**Finding the biaxial strain in the (0001) plane at which SnBi4Te7 (P-3m1) attains a target band gap**

To find the biaxial strain in the (0001) plane that gives SnBi4Te7 (P-3m1) a band gap of 0.20 eV within 0.01 eV, I ran a series of rev-vdW-DF2 calculations with VASP. I could run the calculations only at the following settings: 0, +1.2, +2.4 and +3.6 %.

At 0 %, the first calculation yielded 0.31 eV. At the extreme setting used first, the result came out too high. This left settings on one side only, and the following run, at +1.2 %, gave 0.25 eV. A straight line through the last two runs reaches the target at about +2.2 %. The nearest available setting is +2.4 %, and it gave 0.20 eV. This falls within the tolerance, and the search was complete.